Finding the biaxial strain in the (0001) plane that gives MgZnO2 (R3m) the wanted strain normal to the plane

The goal is a strain normal to the plane of -0.7 % for MgZnO2 (R3m), within 0.2 %. We change the biaxial strain in the (0001) plane and calculate the strain normal to the plane with rigid-ion Morse, using LAMMPS 22 Jul 2025. The available settings are -2, -1, +1 and +2 %. No other values can be used.

The first run is at -1 %. It gives 0.8 %. The current value is too high. Because a crystal that is stretched in a plane usually gets thinner across it, the next setting is +1 %. This run gives -0.8 %.

This is within the tolerance, so the search ends. Between the runs, interpolation gives exactly -0.7 % at about +0.87 %.